# The strain along [0001] under uniaxial stress at which Ti3Al2W3C4 (P3m1) reaches a chosen density

The question was at which strain along [0001] under uniaxial stress the density of Ti3Al2W3C4 (P3m1) comes to 9.405 g/cm³, within 0.007 g/cm³. I answered it by calculations with LDA in SIESTA. Only the settings -1.6, -0.8, 0, +0.8 and +1.6 % can be run, and no values in between.

The calculation at 0 %, the first of the series, gave 9.332 g/cm³. It is known that stretching a crystal usually lowers its density. As the value was too low, the next run used -1.6 %, and the result was 9.404 g/cm³. With this result the target is met within the tolerance, after two runs.